Which of these 17 crystals that contain gallium has a minimum direct gap of 4.1 eV, within 0.1 eV? I calculated the minimum direct gap one candidate at a time with WC in FLEUR. Before these calculations, the structures had been relaxed with r2SCAN. For reference, the mean atomic mass of each candidate, known beforehand:

```json
[
  {"candidate": "Sc2Ga2InN5", "structure": "C2/m", "mean atomic mass (u)": 41},
  {"candidate": "Al4GaAsP4", "structure": "R3m", "mean atomic mass (u)": 38},
  {"candidate": "Ga3AlAs4", "structure": "P3m1", "mean atomic mass (u)": 67},
  {"candidate": "YAlGa2N4", "structure": "I-4", "mean atomic mass (u)": 39},
  {"candidate": "GaS", "structure": "Pnnm", "mean atomic mass (u)": 51},
  {"candidate": "GaAgSnS4", "structure": "I-4", "mean atomic mass (u)": 61},
  {"candidate": "Al3GaSb2As2", "structure": "Pm", "mean atomic mass (u)": 68},
  {"candidate": "GaAgTe2", "structure": "I-42d", "mean atomic mass (u)": 108},
  {"candidate": "Ga2CdO4", "structure": "spinel", "mean atomic mass (u)": 45},
  {"candidate": "YScGa4N6", "structure": "Cm", "mean atomic mass (u)": 41},
  {"candidate": "YSc2GaN4", "structure": "R-3m", "mean atomic mass (u)": 38},
  {"candidate": "Al4GaN5", "structure": "R-3m", "mean atomic mass (u)": 25},
  {"candidate": "Sr2GaSbO6", "structure": "Fm-3m", "mean atomic mass (u)": 46},
  {"candidate": "GaN", "structure": "wurtzite", "mean atomic mass (u)": 42},
  {"candidate": "GaAuSnS4", "structure": "I-4", "mean atomic mass (u)": 73},
  {"candidate": "Sc4GaN5", "structure": "R-3m", "mean atomic mass (u)": 32},
  {"candidate": "GaAl3N4", "structure": "P3m1", "mean atomic mass (u)": 26}
]
```

For crystals that contain gallium, previous results show the minimum direct gap is mostly smaller where the mean atomic mass is higher. We use this to pick the next candidate.

The first run is for YScGa4N6: 2.6 eV. That's too low, so next is a crystal with a lower mean atomic mass: Al4GaN5, at 25 u. It gives 4.1 eV. That is the one. Finished after two runs.